# Finding the biaxial strain in the (11-20) plane that gives Si3N4 (P6_3/m) its wanted minimum direct gap

The task: find the biaxial strain in the (11-20) plane that gives Si3N4 (P6_3/m) a minimum direct gap of 4.245 eV, within 0.020 eV. We use LDA in Quantum ESPRESSO 7.5. We use crystal structures that PBEsol relaxed beforehand. Only the settings -0.8, 0, +0.8 and +1.6 % are available for a run, and the search stays within them.

The search begins at +1.6 %, which gives 4.131 eV.

The search starts at the end of the available range, but the value there is too low. As a result, every remaining candidate lies on one side, and 0 % comes next. It yields 4.349 eV.

The last two runs, joined by a straight line, point to about +0.76 %. At +0.8 %, the nearest available setting, we find 4.240 eV.

The search ends here, since the result matches 4.245 eV within the tolerance.